Among 10 crystals that contain germanium, which one reaches an electronic permittivity of 21.713 within 0.200? PBEsol calculations in VASP test one candidate at a time.

From earlier calculations, the candidates have the following values of minimum direct gap:

```
candidate      structure  minimum direct gap (eV)
Zr2SiGeO8           Cmm2                     2.52
TiGeO4             I-4m2                     2.63
ZrHfTiGeO8           I-4                     3.47
SiGeSn2O8          I-4m2                     1.64
TiNiGe      half-Heusler                     1.35
ZrGePb2O6           Amm2                     2.39
K2GeF6             P-3m1                     6.05
GeTeO4              Cmmm                     1.63
Y2Ge2O7             C2/m                     4.03
MgGeN2             I-42d                     2.60
```

Among crystals that contain germanium, a larger minimum direct gap has mostly gone with a lower electronic permittivity in earlier results, and the search uses this as a guide.

1. The calculation for Y2Ge2O7 comes first and yields 3.526.
2. This is too low, so the next candidate has a smaller minimum direct gap: GeTeO4, at 1.63 eV. It gives 7.719.
3. The result is too low. A crystal with a smaller minimum direct gap follows, TiNiGe at 1.35 eV, and gives 21.688.

Its result meets the target of 21.713 within the tolerance, and the search among the crystals ends.